Finding the biaxial strain in the (0001) plane that gives GaIn3Te4 (P3m1) a target mean nearest-neighbour distance

We want to find the biaxial strain in the (0001) plane at which GaIn3Te4 (P3m1) has a mean nearest-neighbour distance of 2.747 Å, to within 0.001 Å, using PBE+D3 in VASP 6.6.1. The calculations can only be carried out at -3, -2, -1 and 0 %, so the answer has to come from among these settings.

At 0 %, the first calculation yields 2.767 Å.

Our current value is too high. Physics points the way here: stretching a crystal usually moves its atoms apart. Following that, we moved to -2 % and obtained 2.754 Å.

From a straight line through the previous two points, the target should lie at roughly -3.1 %. Running at the nearest setting, -3 %, gives 2.747 Å.

That is close enough to the target of 2.747 Å, and no further runs are needed.

The table below lists every run described above, in the order they were carried out.

```
strain (%),mean nearest-neighbour distance (Å)
0,2.767
-2,2.754
-3,2.747
```